For ZrPtGe (half-Heusler), we looked for the share of Zr replaced by Hf at which the density was 12.0 g/cm³, give or take 0.1 g/cm³. We ran PET-OMat-S in UPET 0.3.1 at one setting after another. We restricted ourselves to 0, 25, 50, 75 and 100 %, because no calculations could be carried out at any other setting.

We began with a run at 25 %, which gave 10.6 g/cm³.

The result was too low. With only one point we could not know which way to go, so a second run at 75 % followed. It gave 11.9 g/cm³.

That was close enough, and the search ended here.